## Biaxial strain in the (110) plane required for a target density of Ti2Ta2NbCo5 (P4/mmm)

Target: a density of 10.54 g/cm³ for Ti2Ta2NbCo5 (P4/mmm), within 0.02 g/cm³, set by biaxial strain in the (110) plane. Runs use PET-OMAD-S in UPET 0.3.1. Settings other than -3, -1.5, 0, +1.5 and +3 % are not available.

First run: +3 %, with 10.44 g/cm³. So far the value is too low, and stretching a crystal usually lowers its density. This points to 0 %, which gives 10.64 g/cm³. By a straight line through the last two results, the target lies at about +1.5 %. Run at the nearest setting, +1.5 %: 10.53 g/cm³. This meets the target within the tolerance, and no further runs are needed.